Which of 14 crystals that contain caesium has a band gap of 4.86 eV, within 0.20 eV? To answer this, we run r2SCAN calculations in VASP, one candidate at a time. Earlier calculations supply the formation energy for all candidates, and I list them here.

```
candidate             formation energy (eV/atom)
Cs2TaAgS4 (Fddd)                         −1.2766
CsRbPb2Br6 (P4/mmm)                      −1.5612
Cs5Rb6NaO12 (Pmm2)                       −1.1421
Cs2Pb2IBr5 (I4/mmm)                      −1.5456
CsPbBr2Cl (P4/mmm)                       −1.6441
CsSnIBr2 (P4/mmm)                        −1.3622
CsRbCu2S4 (Amm2)                         −0.6957
Cs4Sn3PbBr12 (Im-3m)                     −1.4995
CsBr (rock salt)                         −2.1151
Cs4As3Cl3 (Cm)                           −1.2625
CsLiCl2 (P4/nmm)                         −2.1700
Cs3LaBr6 (Fm-3m)                         −2.2142
Cs7KF8 (Fm-3m)                           −2.8684
CsBe4P3 (P4/mmm)                         −0.4576
```

To choose the next candidate, I rely on earlier results for crystals that contain caesium: those with a higher formation energy mostly have a smaller band gap.

We begin the search with Cs4As3Cl3. Its band gap comes out as 0.57 eV. Because the result is too low, we move to a lower formation energy and choose Cs7KF8 (−2.8684 eV/atom). Its result is 6.05 eV. With the result above the target, we turn to a higher formation energy. The candidate Cs3LaBr6 has a formation energy of −2.2142 eV/atom and gives 4.74 eV. The result falls within the tolerance, so this is the crystal the search is after.